# Finding the biaxial strain in the plane normal to [001] that gives MoTe2 (P6_3/mmc) the wanted minimum direct gap

Calculations with the unnamed code at the PBE+D3(BJ) level are employed to determine the biaxial strain in the plane normal to [001] at which the minimum direct gap of MoTe2 (P6_3/mmc) equals 0.86 eV within 0.01 eV. Because runs can be performed only at 0, +1.2, +1.8, +2.4 and +3 %, the discussion that follows is confined to these settings.

Starting at +2.4 %, one obtains 0.90 eV. The result exceeds the target, but one run alone does not reveal which way to move, so a further calculation at +1.2 % follows and gives 0.98 eV. Linear estimation from the two most recent results places the target near +3.00 %. The closest setting on offer is +3 %, where the result is 0.86 eV. The result is therefore close enough to the target, and the search concluded after three runs.